The task is to determine at which share of P replaced by Sb the longitudinal speed of sound of GaIn3P4 (P-43m) comes to 3.82 km/s within 0.05 km/s. Each run is a PET-MAD-S 1.6 calculation in UPET. Only the settings 25, 50, 75 and 100 % are open to calculation, so the search proceeds over this list alone.

A first calculation at 25 % yields 4.52 km/s. With the first setting taken from one end of the range, the value it gives is too high, and so the search can only continue in one direction. Moving on to 75 %, we obtain 3.82 km/s. At 75 % we obtain 3.82 km/s, within the tolerance of the target, and the search is complete after two runs.